**Finding the biaxial strain in the (0001) plane that gives PtSe2 (CdI2 type) a chosen strain normal to the plane**

The question is which biaxial strain in the (0001) plane brings the strain normal to the plane of PtSe2 (CdI2 type) to 3.107 %, within 0.300 %. Calculations with PBE+D3(BJ) in VASP answer it. Runs are possible only at -2, -1, +1 and +2 %.

Run one is at +2 %. It gives -2.587 %. So far the result is too low. Since a crystal that is stretched in a plane usually gets thinner across it, the next setting is +1 %. It gave -1.332 %.

Fitting a straight line to the last two points puts the target at about -2.5 %. The run at -2 %, the nearest option, gives 2.980 %. This matches the target within the tolerance. The search ends here.